# Which strain along [111] under uniaxial stress gives LiTi4CuS8 (F-43m) the wanted volume per atom

This entry searches for the strain along [111] under uniaxial stress at which LiTi4CuS8 (F-43m) has a volume per atom of 18.14 Å³, within 0.01 Å³. All runs use PBE in the unnamed plane-wave code. Runs are available only at -2, -1, 0, +1 and +2 %.

The first run is at 0 %. It gives 18.28 Å³. The value so far is too high. Since stretching a crystal usually gives it more volume, the next setting is -2 %. It gives 18.14 Å³. That is close enough to 18.14 Å³. Search done after two runs.